To find the biaxial strain in the (001) plane at which the in-plane stress of LaGdCuO4 (I4mm) is 2.19 GPa, within 0.50 GPa, I ran a series of calculations with MACE-MPA-0 in MACE. Runs are possible only at -1.5, -0.75, +0.75 and +1.5 %, so that is the set of settings to choose from.

My starting point was +1.5 %, and the result there was 4.69 GPa. The value so far was too high, and since more stretching needs more tensile stress, the next setting had to lie on the side that corrects this. I chose -0.75 %, which gave -2.49 GPa. Drawing a straight line through the last two results puts the target at roughly +0.72 %. The closest setting I could use was +0.75 %, and there the result was 2.38 GPa. This run, at +0.75 %, gave 2.38 GPa, which is close enough to 2.19 GPa, and so three runs were enough.